### A screen of crystals that contain platinum for a chosen maximum zone-centre phonon frequency without LO shift

We sought, among 11 crystals that contain platinum, one with a maximum zone-centre phonon frequency without LO shift of 241.28 cm⁻¹, within 6.00 cm⁻¹. The maximum zone-centre phonon frequency without LO shift was calculated for one candidate at a time, using MACE-MPA-0 in MACE.

For every candidate, the mean atomic mass is available beforehand, as listed below.

| candidate | structure | mean atomic mass (u) |
|---|---|---|
| Fe2Co2NiPt | P4mm | 80.6 |
| Co2Ni2PtSi10 | R3m | 47.4 |
| TiFe3NiPt | Amm2 | 78.2 |
| Pt2SeO | P4/mmm | 121.3 |
| Fe2Co2Ni3Pt | P4mm | 75.1 |
| Ni7PtSi8 | Cm | 51.9 |
| SmNiPtSi2 | I4mm | 92.1 |
| Al2GaPt2 | P3m1 | 102.8 |
| MnFe2Pt9 | P4/mmm | 160.2 |
| MnCoNi3Pt3 | P4mm | 109.4 |
| FeCoNiPt | Pmmm | 92.1 |

For crystals that contain platinum, earlier results indicate that the maximum zone-centre phonon frequency without LO shift is mostly lower where the mean atomic mass is higher. This served as a guide in the search.

1. With FeCoNiPt as the first candidate, the maximum zone-centre phonon frequency without LO shift is 227.38 cm⁻¹.
2. The result falls short of the target. Moving to a lower mean atomic mass, we calculated Fe2Co2NiPt (80.6 u) and obtained 238.81 cm⁻¹.

No other candidates were needed, because this crystal meets the target of 241.28 cm⁻¹ within the tolerance.